Suppose we need the lattice parameter a of Na8Ti3SnO12 (C2) to be 5.3380 Å, to within 0.0050 Å. At which pressure does that happen? Calculations with PBEsol in the unnamed plane-wave code can tell us. Before you choose, check which settings are available. The calculations exist only for 0, 2, 4 and 8 GPa.

As a first run, we take 0 GPa. This gives 5.3682 Å. So far the value is too high. Since pressure usually shortens the lattice parameters, the next setting should lie on the side this points to, so we try 4 GPa. It gives 5.3119 Å.

A straight line through the last two runs reaches the target at about 2.1 GPa. The nearest available setting is 2 GPa, which gives 5.3388 Å. Here the result matches the target of 5.3380 Å within the tolerance, and the search ends.